The task is to find, among 11 crystals that contain scandium, one with a formation energy of -1.02 eV/atom within 0.10 eV/atom. Candidates are calculated one after another using PBE in CP2K.

Earlier calculations give the mean nearest-neighbour distance of each candidate, as listed in the table below.

| candidate | mean nearest-neighbour distance (Å) |
|---|---|
| Sc2BiP (R-3m) | 2.7527 |
| ScNbPb2O6 (Pmm2) | 2.0472 |
| Sc3GaO6 (R3) | 2.0285 |
| YScO3 (R-3c) | 2.1146 |
| ScInO3 (R3) | 2.1065 |
| ScNb3 (P2/m) | 2.8512 |
| ScAgO2 (R3m) | 2.1310 |
| YScSi2O7 (C2) | 1.7391 |
| ScInGeTe4 (Cmme) | 2.9616 |
| ScAl2Ga3N6 (P3m1) | 1.9547 |
| Sc2GeSe3S (Imm2) | 2.6166 |

To guide the choice, we rely on earlier results for crystals that contain scandium: where the mean nearest-neighbour distance is larger, the formation energy is mostly higher as well. The search begins with ScInO3, for which the result is -2.44 eV/atom. This is too low, so the next candidate should have a larger mean nearest-neighbour distance: Sc2GeSe3S, with 2.6166 Å. It gives -1.26 eV/atom. A linear estimate from the last two results suggests a mean nearest-neighbour distance of about 2.7203 Å. Among those left, Sc2BiP is nearest, with 2.7527 Å. Its result is -1.11 eV/atom. The target of -1.02 eV/atom is met within the tolerance, so this is the crystal we wanted.